PBE+D3(BJ)+U calculations in VASP 6.6.1 are used to find the pressure at which ZnSn3O4 (P4mm) has a lattice parameter a of 5.3210 Å, to within 0.0100 Å. The available settings are 0, 1.5, 3 and 6 GPa, and no runs can be made at other values.

At 6 GPa the calculation gives 5.2960 Å. The value so far is too low. Since pressure usually shortens the lattice parameters, the next setting is 3 GPa, which gives 5.3443 Å. Neither 3 GPa nor 6 GPa gives a result within the tolerance, although the target of 5.3210 Å lies between them and no setting lies between the two. The nearer result comes from 3 GPa: 5.3443 Å. Interpolating linearly gives roughly 4.4 GPa for the setting that would hit the target.